We determine the biaxial strain in its plane at which the mean nearest-neighbour distance of MoTe2 (single layer) reaches 2.742 Å within 0.001 Å, using r2SCAN calculations in GPAW. Within this study, simulations are restricted to 0, +0.8, +1.6 and +3.2 %.

Starting from +0.8 %, the result is 2.737 Å. Physical reasoning sets the next step: stretching a crystal usually moves its atoms apart. As the value is too low, the search continues at +3.2 % and obtains 2.751 Å. Following a straight line through the latest pair of runs points to roughly +1.66 %. The calculation at +1.6 % returns 2.742 Å. The result agrees with the target of 2.742 Å within the tolerance, and the search is complete.